For La2MgS4 (spinel), the pressure is sought that gives a volume per atom of 27.0 Å³ to within 0.1 Å³. Each setting is evaluated with PET-OMat-S in UPET. Calculations are available only at 0, 1.5, 3 and 4.5 GPa, so the question can be answered only for these settings.

The first run, at 0 GPa, gives 28.3 Å³. As the result is too high and pressure lowers the volume per atom, the search moves to 3 GPa. That run gives 26.9 Å³. That value is acceptable, and the search is complete.